Screening crystals of space group P-6m2 for a set shear modulus

This search runs through 11 crystals of space group P-6m2, one PET-OMat-S calculation in UPET at a time, until a shear modulus of 34.81 GPa, within 4.00 GPa, turns up. The table below shows the mean nearest-neighbour distance of every candidate, taken from earlier calculations.

```
candidate	mean nearest-neighbour distance (Å)
Zr4AlInC2	2.506
Co7Sn4	2.495
SrAlSn	2.963
KTiAsCl2	2.606
Li2VZnO4	1.929
Ta2W3CN4	2.192
Fe2GeSn	2.527
FeCo2Pd	2.509
Nd2GaAu2Bi	2.916
LaInGe	2.926
TaCo6W	2.500
```

Earlier results for crystals of space group P-6m2 show that those with a larger mean nearest-neighbour distance mostly have a lower shear modulus. This trend guides the choice of candidates.

1. First up is Zr4AlInC2, yielding 77.71 GPa.
2. Too high. We turn to Nd2GaAu2Bi, whose mean nearest-neighbour distance is larger at 2.916 Å, and obtain 31.60 GPa.

The result meets the target of 34.81 GPa, so this crystal is the answer.